### On the thickness of a film with (11-20) faces required for a prescribed mean nearest-neighbour distance of WN (WC type)

For WN (WC type), the thickness of a film with (11-20) faces is sought that yields a mean nearest-neighbour distance of 2.1008 Å, with a tolerance of 0.0030 Å. Answers are obtained from MACE-MPA-0 calculations carried out with MACE. Runs could be performed exclusively at 4.3, 5.7, 7.1 and 8.5 Å, and no intermediate settings were considered.

The first run, at 7.1 Å, gives 2.0895 Å.

Because the value is too low and one run alone does not reveal which way to proceed, a second calculation at 8.5 Å is carried out. It returns 2.0987 Å. The result agrees with the target of 2.1008 Å within the tolerance, which concludes the search.